This entry follows a search through 15 crystals that contain germanium for a heat capacity at 300 K of 21.73 J/(K·mol of atoms), within 0.30 J/(K·mol of atoms). Each candidate is calculated in turn with PBEsol, using Quantum ESPRESSO. Here is the mean atomic mass of every candidate, known beforehand:

```
candidate       structure  mean atomic mass (u)
SiGe3O8              Immm                    31
GeSnO4             I4_1md                    43
Li4Al4SiGe3         P-43m                    32
Mg2Ge        antifluorite                    40
CaMgGe       half-Heusler                    46
GeTe                  R3m                   100
SiGe                 Pmma                    50
Hg2Ge        antifluorite                   158
LaAlGe             I4_1md                    80
PdGe2            fluorite                    84
MoSiGe               I4mm                    66
SrAg2Ge2           I4/mmm                    90
Hf2SiGeS2           P-4m2                    87
TiPtGe       half-Heusler                   105
YRu2Ge2            I4/mmm                    87
```

For crystals that contain germanium, earlier results point to a rule: a higher mean atomic mass usually means a higher heat capacity at 300 K. That guides the choice of candidates. We start with Hg2Ge, which gives 25.96 J/(K·mol of atoms). Since that is too high, we pick GeTe, whose mean atomic mass is lower at 100 u. Its result is 24.73 J/(K·mol of atoms). Too high. We move to a lower mean atomic mass and try MoSiGe (66 u), which gives 22.62 J/(K·mol of atoms). Going by a linear estimate through the last two results, the target needs a mean atomic mass of about 52 u. Next is SiGe, closest at 50 u, which gives 21.61 J/(K·mol of atoms). That matches the target of 21.73 J/(K·mol of atoms), so the search ends here.